## Finding the biaxial strain in the (0001) plane that gives SnS2 (CdI2 type) the wanted strain normal to the plane

The question is at which biaxial strain in the (0001) plane the strain normal to the plane of SnS2 (CdI2 type) reaches −0.3 %, within 0.1 %. I answered it with MACE-MPA-0+D3(BJ) calculations in MACE 0.3.16. We can only run at -1, -0.5, +0.5 and +1 %, which means the closest match among those is the best we can report.

At −0.5 %, the first calculation comes out at 0.3 %. As the value is too high and a crystal that is stretched in a plane usually gets thinner across it, the search shifts to +1 %. That run gave −0.7 %. Drawing a straight line through the last two results puts the target at roughly +0.40 %. The closest available setting, +0.5 %, gives −0.3 %. That sits within the tolerance of the target, so no further runs are needed. Total: three runs.